Sifting through crystals of three elements in pursuit of a given effective electron mass

Which of 9 crystals of three elements has an effective electron mass of 0.500 mₑ, to within 0.020 mₑ? To find out, the effective electron mass is calculated for one candidate at a time with PBE+D3(BJ) in ABINIT 10.8.3.

The minimum direct gap of every candidate is known from earlier calculations and is listed here.

```
candidate,structure,minimum direct gap (eV)
Al4Se3S,P3m1,2.21
Al3Ga5S8,P3m1,1.97
Al3Ga5Se8,P3m1,1.22
Zn2PI,P3m1,0.84
Al3Ga5Te8,P3m1,0.85
CdPbI4,P3m1,2.23
SiAsCl,Ima2,1.14
HgIBr,P-4m2,0.87
In8Se5S3,P3m1,0.45
```

Earlier results for crystals of three elements show that those with a larger minimum direct gap mostly have a larger effective electron mass as well, which helps to guide the choice. The search opens with Al3Ga5Te8, and the result is 0.305 mₑ. That is too low, so the next candidate should have a larger minimum direct gap: Al3Ga5Se8, with 1.22 eV. It gives 0.488 mₑ. This crystal is the one the search set out to find.